Finding the strain along [0001] under uniaxial stress at which NiO (R-3m) reaches a given uniaxial stress

Our task is to locate the strain along [0001] under uniaxial stress that brings the uniaxial stress of NiO (R-3m) to 3.46 GPa, within 0.40 GPa, by means of PBEsol calculations in VASP. Only the settings -2.4, -1.2, +1.2 and +2.4 % may be used for runs. Intermediate values are not accessible.

The first run, at −1.2 %, gives −1.76 GPa.

Because more stretching needs more tensile stress, a result that is too low tells us on which side of the current setting to look. The next run uses +2.4 % and yields 3.60 GPa.

The result is within the tolerance, so the target of 3.46 GPa is met and no further runs are needed.

An interpolation between the runs places the exact value 3.46 GPa at roughly +2.31 %.